For YTaW4 (F-43m), the Debye temperature depends on the share of W replaced by Mo. Runs with MACE-MPA-0 in MACE find the share of W replaced by Mo that gives 288.70 K, within 0.60 K. The available settings are 0, 25, 50, 75 and 100 %. No other setting can be run.

First run at 50 %. Result: 280.40 K. This is too low. The direction is not yet known, so a second run is made at 100 %. It gives 288.69 K. The target 288.70 K is met within the tolerance. The search ends here.